The target is a band gap of 4.0 eV within 0.1 eV. Candidates are 15 crystals that contain zinc, calculated successively with HSE06 in the unnamed plane-wave code.

The mean nearest-neighbour distance of each candidate is known from earlier calculations, as listed below.

```
candidate	structure	mean nearest-neighbour distance (Å)
Zn2AlCu5	I4/mmm	2.587
Zn3Be3TeSe5	Cm	2.319
LaZnAl	P-6m2	2.884
SrZnSi	P6_3/mmc	2.779
Zn3Be3Te4Se2	P1	2.385
ZnTe	NiAs type	2.877
ZnSnAsP	R3m	2.471
MgZnS2	P3m1	2.376
ZnSe	R3m	2.468
ZnCdSi2As4	I-4	2.412
Zn2HgTe3	I2_12_12_1	2.727
Mg2Zn3TeSe4	R3m	2.515
ZnGeO3	Pnma	1.912
ZrZnCu2Se4	I-4	2.471
LaZnPO	P4/nmm	2.425
```

For crystals that contain zinc, earlier results link a larger mean nearest-neighbour distance mostly to a smaller band gap. This guides the selection.

The first candidate, Zn2HgTe3, gives 0.4 eV. Since the value lies below the target, we turn to Zn3Be3TeSe5, whose mean nearest-neighbour distance is smaller at 2.319 Å. It gives 2.9 eV. Too low. A smaller mean nearest-neighbour distance is needed, so ZnGeO3 (mean nearest-neighbour distance 1.912 Å) is calculated, giving 4.0 eV. The search stops here: this is the crystal sought.